Task: find the strain along [0001] under uniaxial stress at which the volume per atom of LiInO2 (R-3m) reaches 11.09 Å³, within 0.01 Å³. Calculations with LAK in VASP. Runs are available only at -1.5, -0.75, 0, +0.75 and +1.5 %.

The first calculation, at +0.75 %, gives 11.23 Å³. Value so far is too high. Since stretching a crystal usually gives it more volume, the next setting is -0.75 %, which gives 11.11 Å³. Continue further, to -1.5 %: 11.05 Å³. No setting meets the tolerance. -1.5 % and -0.75 % are neighbouring settings and the target of 11.09 Å³ lies between their results, but neither is close enough. Closest: -0.75 %, at 11.11 Å³. Linear interpolation between the two reaches the target at about -1.00 %.